Search over share of Ta replaced by V for a target lattice parameter c in TaN (WC type)

This search aimed to find the share of Ta replaced by V that brings the lattice parameter c of TaN (WC type) to 2.71 Å, within 0.01 Å. All runs used PBEsol in the unnamed code. Only the settings 0, 33.3, 66.7 and 100 % were available for the runs.

We started at 0 %, which gave 2.87 Å.

After the first run at the end of the range gave too high a value, the only settings left were on one side of it. We ran 66.7 % next. The result was 2.71 Å. This was close enough to 2.71 Å, which ended the search after two runs.